We search for the biaxial strain in its plane that brings the band gap of BiSbTe2Se (single layer) to 0.621 eV within 0.020 eV, using PBEsol in GPAW 26.7.0. The available runs cover 0, +1, +2 and +4 % and no settings in between.

Starting at 0 %, the result is 0.675 eV.

The search opens at the extreme end of the range, and the result there is too high. That leaves settings on one side only. We run +1 % next and obtain 0.610 eV.

That meets the target of 0.621 eV within the tolerance, and the search stops.